# Picking one of the crystals that contain oxygen by its mean nearest-neighbour distance

We search 14 crystals that contain oxygen for a mean nearest-neighbour distance of 2.08 Å, allowing 0.02 Å either way. One candidate at a time, the mean nearest-neighbour distance is calculated with SevenNet-0 in SevenNet.

The mean atomic mass of the candidates is already available and is listed here.

| candidate | structure | mean atomic mass (u) |
|---|---|---|
| Sr2HfTiO6 | Amm2 | 50 |
| AgAsO3 | C2/c | 46 |
| SrTi2PbO6 | P4/mmm | 49 |
| Ca3MgOF6 | Pmn2_1 | 25 |
| LaYO3 | R-3c | 55 |
| CuBiSeO | P4/nmm | 92 |
| Zr3TiO8 | Amm2 | 37 |
| ZrSiO4 | P-42_1m | 31 |
| Si2P2O | Cmc2_1 | 27 |
| Ce2InRuO6 | P4/mmm | 59 |
| Mg2ZnCdTeSO2 | Pm | 52 |
| Hf2N2O | Cmc2_1 | 80 |
| ZnAl2SiO6 | P4/mmm | 24 |
| HfTa2O6 | P-3m1 | 71 |

When choosing among crystals that contain oxygen, it helps that a higher mean atomic mass has mostly gone with a larger mean nearest-neighbour distance in earlier results for such crystals. We let this guide the search.

The search opens with Mg2ZnCdTeSO2, whose calculated mean nearest-neighbour distance is 2.19 Å.

That is too high, so next we take a crystal with a lower mean atomic mass: Zr3TiO8, whose mean atomic mass is 37 u. It gives 2.02 Å.

A straight line through the last two results puts the target at a mean atomic mass of about 42 u. Of the candidates left, AgAsO3 comes nearest (46 u), and it gives 1.83 Å.

With AgAsO3 we ended up further from the target, contrary to the rule of thumb. Clearly mean atomic mass does not decide everything, and we continue. We are too low, which points to a crystal with a higher mean atomic mass. With 50 u, Sr2HfTiO6 fits, and it gives 2.09 Å.

This crystal matches the target of 2.08 Å, so the search ends after four runs.